## A search for a set linear thermal expansion coefficient at 300 K across crystals that contain platinum

The task is to find which of 12 crystals that contain platinum has a linear thermal expansion coefficient at 300 K of 10.40 ×10⁻⁶/K, within 0.30 ×10⁻⁶/K. We calculate the linear thermal expansion coefficient at 300 K one candidate at a time with PET-OMAD-S in UPET 0.3.1.

Earlier calculations give the Debye temperature of each candidate, as listed below.

| candidate | structure | elastic Debye temperature (K) |
|---|---|---|
| Al3PtRhIr | P4mm | 355 |
| YPt3 | Cu3Au type | 281 |
| Al3Pt | P-6m2 | 254 |
| Pd2PtTe6 | R-3 | 213 |
| TaPtSi | Pnma | 293 |
| PtIr | P4/mmm | 347 |
| AgPt | P4/mmm | 252 |
| YPtSb | half-Heusler | 271 |
| MgPtSb | half-Heusler | 237 |
| LiPt2 | cubic Laves | 322 |
| MgPt | WC type | 204 |
| AgPt3 | Cu3Au type | 251 |

Among crystals that contain platinum, those with a higher Debye temperature mostly have a smaller linear thermal expansion coefficient at 300 K, according to earlier results. We use this to choose the next candidate.

1. The first candidate is Pd2PtTe6, with a linear thermal expansion coefficient at 300 K of 13.45 ×10⁻⁶/K.
2. That is too high, so the next candidate has a higher Debye temperature: YPt3, at 281 K. It gives 10.62 ×10⁻⁶/K.

That result matches the target within the tolerance, and this crystal is the one the search looks for.